The minimum optical phonon frequency of TiAl (P4/mmm) as a function of biaxial strain in the (001) plane

The task is to find the biaxial strain in the (001) plane that brings the minimum optical phonon frequency of TiAl (P4/mmm) to 270.5 cm⁻¹ within 0.4 cm⁻¹. To this end, calculations were performed with PBEsol in the unnamed code. Runs are possible at -1.5, 0, +1.5 and +3 % and at no other settings.

The initial run was made at +1.5 % and produced 272.6 cm⁻¹. To determine the direction of change, given that the value is too high, a second run was made at +3 %. It produced 275.9 cm⁻¹.

A linear estimate from the last two results places the target at about +0.5 %. The run was made at 0 %, the closest setting available, and yielded 270.4 cm⁻¹. The tolerance is met, and the search is accordingly closed.

All of the runs discussed in this section are collected below in chronological order.

| strain (%) | min. optical phonon at Γ (cm⁻¹) |
|---|---|
| 1.5 | 272.6 |
| 3 | 275.9 |
| 0 | 270.4 |